Question: which of 10 crystals that contain boron has a longitudinal speed of sound of 11.192 km/s, within 0.200 km/s? The longitudinal speed of sound is calculated for one candidate at a time with rev-vdW-DF2 in VASP. Known in advance for all candidates: the mean atomic mass.

| candidate | mean atomic mass (u) |
|---|---|
| BN (zinc blende) | 12.4 |
| BP (wurtzite) | 20.9 |
| BAs (zinc blende) | 42.9 |
| B3AsN2 (Cm) | 22.6 |
| BP (zinc blende) | 20.9 |
| GaBAsN (Amm2) | 42.4 |
| B3PN2 (Cm) | 15.2 |
| InBAsN (Amm2) | 53.6 |
| AlBAsN (R3m) | 31.7 |
| AlBAsN (Amm2) | 31.7 |

Earlier results for crystals that contain boron show that a higher mean atomic mass mostly goes with a lower longitudinal speed of sound. This guides the choice of the next candidate.

1. Starting with AlBAsN (R3m), the longitudinal speed of sound comes out as 8.260 km/s.
2. Since the value is below the target, BP (wurtzite) follows, with its lower mean atomic mass of 20.9 u. It gives 11.340 km/s.

This crystal is the one sought. Search complete.